## A target band gap among crystals that contain selenium

We want a crystal with a band gap of 2.0 eV, to within 0.1 eV, from a list of 13 crystals that contain selenium. The calculations, with evGW@r2SCAN in VASP 6.6.1, go one candidate at a time. These calculations start from structures that had already been relaxed, using PBEsol rather than the method applied here. To guide the choice, the table below gives the mean atomic mass of each candidate, which is known in advance.

```
candidate              mean atomic mass (u)
ZnCdTeSe (P3m1)                        96.1
LiInCd2Se4 (I-42m)                     82.8
AlGaHgSe2 (C2/m)                       91.0
InCd2AgSe4 (I-42m)                     95.4
Zn2Be3CdTe3Se3 (P31m)                  74.2
ZnBeTeSe (P3m1)                        70.2
Ga2HgSe2 (R-3m)                        99.6
NaInCd2Se4 (I-42m)                     84.8
Be2Cd3Se4S (I-4m2)                     70.3
Al2HgSe2 (R-3m)                        82.5
Y2Se3 (P-3m1)                          82.9
MgCdTeSe (P3m1)                        85.8
Mg3Be2Se4S (I-4m2)                     43.9
```

Earlier results for crystals that contain selenium show that those with a higher mean atomic mass mostly have a smaller band gap. This trend guides the choice among the candidates.

For AlGaHgSe2, tried first, the band gap is 2.2 eV.

Too high, so we move to a higher mean atomic mass. The choice is ZnCdTeSe, whose mean atomic mass is 96.1 u, and its result is 2.1 eV.

The target of 2.0 eV has now been reached closely enough, and this crystal ends the search after two runs.